Question: which of 11 films with (111) faces has an electron affinity of 5.3 eV, within 0.1 eV? The electron affinity is calculated for one candidate at a time with r2SCAN in VASP. All geometries come from an earlier relaxation with PBEsol. For each candidate, the band gap is already known from earlier calculations:

```
candidate,crystal structure,film,band gap (eV)
Si3Br(111),–,"9 Å, H-capped, Br at the surface",1.100
Sr3Cl2F4(111),–,"10 Å, Cl at the surface",5.966
Mg2Si(111),antifluorite,18.3 Å,0.645
Cs2GeCl6(111),Fm-3m,17.7 Å,2.700
Cs2SnI6(111),Fm-3m,13.3 Å,0.570
Cu2O(111),Pn-3m,9.8 Å,0.744
Na2O(111),antifluorite,19.2 Å,2.097
Sr3H2F4(111),–,"10 Å, H at the surface",4.962
CaBrCl(111),–,"8 Å, Br at the surface",5.514
Ca2OsH6(111),Fm-3m,4.1 Å,3.036
C(111),diamond,"12.3 Å, H-capped",3.155
```

Guided by earlier results for films with (111) faces, where a larger band gap mostly came with a smaller electron affinity, the search picks candidates accordingly.

1. A first calculation for Si3Br(111) returns 4.4 eV.
2. That is too low, so a crystal with a smaller band gap is next: Cs2SnI6(111), with a band gap of 0.570 eV. It gives 5.3 eV.

Target of 5.3 eV met. This crystal is the one the search was after.